**The net spin moment per atom of crystals of space group P-3m1: a search for a target value**

The task is to find, among 11 crystals of space group P-3m1, one whose net spin moment per atom equals 1.10 μB within 0.04 μB. Calculations with PBEsol in VASP are done one candidate at a time. We begin with known results. Earlier calculations provide the density of states near the Fermi level of each candidate, as listed below.

```
candidate	DOS within 0.2 eV of the Fermi level (states/eV per atom)
Co3Ni2Ir	1.3
MnFe3Co2	1.0
HfCrN2	0.3
ZrCrSb2	0.6
Nd2TeO2	2.7
EuAl2Si2	1.2
Ba2VGeS6	0.4
Fe2N3	0.4
CrCoTe2	0.7
Fe2N	1.1
Ta2CrC3	0.4
```

The choice is guided by a trend. For crystals of space group P-3m1, those with a higher density of states near the Fermi level mostly show a larger net spin moment per atom.

We begin with Ba2VGeS6. The result is 0.10 μB. This is too low. The next candidate should have a higher density of states near the Fermi level. We take Co3Ni2Ir, with a density of states near the Fermi level of 1.3 states/eV per atom. It gives 1.07 μB. This crystal meets the requirement, and the search ends.